At which pressure does the phonon-limited resistivity at 300 K of Ta2C (CdI2 type) come to 14.01 μΩ cm within 0.07 μΩ cm? This was determined from a series of r2SCAN calculations performed with the unnamed plane-wave code. Runs are available at 0, 3, 6 and 9 GPa and at no other settings.

The initial setting of 6 GPa results in 13.03 μΩ cm. The value is too low. A further run at 0 GPa was needed to determine the direction of the trend, and gives 14.01 μΩ cm. This meets the target within the tolerance, and the search is therefore complete.